## Exercise: the biaxial strain in the (0001) plane that gives ZrTi2Ta2VC6 (P3m1) a chosen density

Find the biaxial strain in the (0001) plane at which ZrTi2Ta2VC6 (P3m1) has a density of 9.18 g/cm³, within 0.02 g/cm³. The runs use PBEsol in GPAW. The search is restricted to -3, -2, -1 and 0 %, since no other settings can be run.

Start at 0 %: the result is 8.81 g/cm³. With the value too low and given that stretching a crystal usually lowers its density, the search moves to -2 %. Result: 9.06 g/cm³.

Drawing a straight line through the last two points puts the target near -3.0 %. We run the nearest setting, -3 %, and get 9.18 g/cm³. This lies within the tolerance, so the search ends after three runs.